# Screening crystals of three elements by band gap

This search asks which of 11 crystals of three elements has a band gap of 0.883 eV to within 0.090 eV. Candidates are calculated one by one with rVV10, using the unnamed plane-wave code. The table below lists the mean nearest-neighbour distance of each candidate, taken from earlier calculations.

```
candidate         mean nearest-neighbour distance (Å)
HfSn4S10 (P-3m1)                                2.612
Zr4Te7Se (P3m1)                                 2.918
CdSn5O6 (Pm)                                    2.163
Pb2SO (Pmc2_1)                                  2.506
AsPTe3 (P2/m)                                   2.852
TiSnS4 (P2/m)                                   2.500
ZnGe2H6 (P2_1/c)                                1.654
HfPtS4 (C2/m)                                   2.481
PdSeS (P2_1/c)                                  2.324
TiPtSe4 (P2/m)                                  2.583
AlBN2 (Pmma)                                    1.544
```

Earlier work on crystals of three elements shows that their band gaps mostly fall as their mean nearest-neighbour distances grow, so the mean nearest-neighbour distance of a candidate is a fair guide to its band gap. We start with Zr4Te7Se, which gives 0.000 eV. That falls short. A crystal with a smaller mean nearest-neighbour distance is next, namely HfPtS4 at 2.481 Å, giving 0.389 eV. Too low, so we pick a smaller mean nearest-neighbour distance. For CdSn5O6, with 2.163 Å, we get 0.926 eV. So this is the crystal that matches the target of 0.883 eV, and the search ends.